Setting the mean nearest-neighbour distance of ScInN2 (R-3m) by biaxial strain in the (0001) plane

The aim is to find the biaxial strain in the (0001) plane at which ScInN2 (R-3m) has a mean nearest-neighbour distance of 2.2599 Å to within 0.0020 Å, using MACE-MPA-0 in MACE. Calculations can only be run at the following settings: -2, -1, 0, +1 and +2 %.

Starting at 0 %, we obtain 2.2835 Å. So far the result is too high, and stretching a crystal usually moves its atoms apart. That points to −2 %, which gives 2.2600 Å. This is close enough to 2.2599 Å, and the search ends after two runs.